Objective: a band gap of 3.285 eV ± 0.020 eV for LaYAl2O6 (I-42m), reached by adjusting the biaxial strain in the (100) plane. Method: PBEsol, run in VASP. The search is confined to 0, +1, +2 and +3 %, since runs are possible at these settings only.

At 0 %, the first calculation yields 3.606 eV. Setting +2 % was chosen next. The first run, at the end of the available range, had given a value above the target, which leaves only settings on one side. The run with +2 % gives 3.403 eV. By a linear estimate the target lies at about +3.2 %. The nearest setting, +3 %, is run next and gives 3.294 eV. That meets the target of 3.285 eV within the set tolerance, so no further runs are needed.